We want the pressure at which PHF2 (P2_12_12_1) has a minimum direct gap of 2.785 eV, give or take 0.040 eV. The runs below use rev-vdW-DF2 in VASP 6.6.1. Only the following settings are available for the runs: 0, 1.5, 3 and 6 GPa.

A first calculation at 0 GPa comes out at 3.332 eV. Too high on the first try, and that try was already at one end of the range. So the remaining candidates all lie on one side, and the next run uses 3 GPa, giving 2.788 eV. That is within the tolerance, so the search stops here.